**Searching films with (10-10) faces for a target surface energy**

Target: a surface energy of 3.168 J/m², within 0.100 J/m². The candidates are 9 films with (10-10) faces. Their surface energy is calculated one by one with PBE in Quantum ESPRESSO.

The mean nearest-neighbour distance of every candidate is known from earlier calculations. It is listed below.

| candidate | crystal structure | film | mean nearest-neighbour distance (Å) |
|---|---|---|---|
| LiAg(10-10) | NiAs type | 5.1 Å | 2.722 |
| Zr2BC(10-10) | R-3m | 5.8 Å | 2.225 |
| Pb3Te2S(10-10) | P-3m1 | 3.9 Å | 2.920 |
| Ta2NbN3(10-10) | P-62m | 8.9 Å | 2.154 |
| CdS(10-10) | wurtzite | 7.3 Å | 2.487 |
| Al2InN3(10-10) | P-3m1 | 10.5 Å | 1.968 |
| NaHg2(10-10) | P6/mmm | 4.5 Å | 3.170 |
| MoN(10-10) | P6_3/mmc | 7.4 Å | 2.120 |
| InAs(10-10) | wurtzite | 3.8 Å | 2.642 |

The candidates are films with (10-10) faces. For such films with (10-10) faces, earlier results link a larger mean nearest-neighbour distance with a lower surface energy in most cases. The choice relies on this link.

1. First candidate: NaHg2(10-10). The calculation gives 0.318 J/m².
2. The result is too low. Next comes Zr2BC(10-10), with a smaller mean nearest-neighbour distance of 2.225 Å. Its value is 3.102 J/m².

This crystal is the one sought. The search ends.